Using PBEsol in the unnamed code, I look for the biaxial strain in the (111) plane at which Cu3AsS4 (P-43m) reaches a density of 4.53 g/cm³, within 0.01 g/cm³. I can run calculations only at the following settings: 0, +1, +2 and +3 %.

At 0 %, the result is 4.58 g/cm³. So far the result is too high. Because stretching a crystal usually lowers its density, the next run used +1 %. It gives 4.53 g/cm³. It matches the target of 4.53 g/cm³ within the tolerance. Search complete.